Nb2AsP (Cm): setting the mean nearest-neighbour distance by adjusting the strain along [100] under uniaxial stress

The question was at which strain along [100] under uniaxial stress the mean nearest-neighbour distance of Nb2AsP (Cm) reaches 2.5525 Å, to within 0.0010 Å. I've tried to answer it with r2SCAN calculations in VASP 6.6.1. We can run at -4.5, -3, -1.5 and 0 %, but not at anything in between or beyond those.

The first run, at −4.5 %, gave 2.5357 Å. Because stretching a crystal usually moves its atoms apart, a value that is too low tells you which side of the range to search. I therefore went to −1.5 % and got 2.5520 Å. That falls within the tolerance, so no further runs were needed.